### Adjustment of strain along [010] under uniaxial stress to reach the required density of ZrHfTi2N4 (Cm)

For ZrHfTi2N4 (Cm), the strain along [010] under uniaxial stress is varied until the density equals 8.09 g/cm³ within 0.01 g/cm³. Each run is a PET-MAD-S 1.6 calculation in UPET. Only the settings -1.5, 0, +1.5 and +3 % can be run.

The search starts at +1.5 %, which gives 8.04 g/cm³. Value so far: too low. Known behaviour: stretching a crystal usually lowers its density. Next setting: -1.5 %, result 8.15 g/cm³.

A straight line through the last two runs reaches the target at about +0.1 %. The nearest available setting is 0 %, which gives 8.09 g/cm³. This satisfies the tolerance, so no further runs are needed. Total: three runs.